The goal is a uniaxial stress of -1.9 GPa, within 0.2 GPa, for Ga2O3 (C2/m), and the setting we vary is the strain along [100] under uniaxial stress. All runs use CHGNet 0.3.0 in the chgnet package. Runs are only possible at the following settings: -2, -1, +1 and +2 %.

A first run at -1 % comes out at -1.0 GPa. Our current value is too high. Physics points the way here: more stretching needs more tensile stress. Following that, we moved to -2 % and obtained -2.0 GPa. The result is within the tolerance, which completes the search after two runs. Interpolated between the runs, the setting for exactly -1.9 GPa comes out at about -1.90 %.